# Strain along [0001] under uniaxial stress and the band gap of MoSe2 (P6_3/mmc)

The task is to find the strain along [0001] under uniaxial stress that brings the band gap of MoSe2 (P6_3/mmc) to 0.754 eV. A deviation of up to 0.008 eV is accepted. We use PBEsol in Elk. Before these calculations, the structures were relaxed with a different method, PBE+D3(BJ). Only the settings -1, 0, +1 and +2 % are available for runs.

We start at -1 %. The result is 0.642 eV. The search started from an extreme setting. That run gave a value that was too low. All remaining settings therefore lie on one side. The next choice was 0 %, which gave 0.698 eV. Drawing a straight line through the last two results gives about +1.0 %. The run at +1 %, the nearest setting, yields 0.753 eV. The value falls within the tolerance. The search took three runs in all.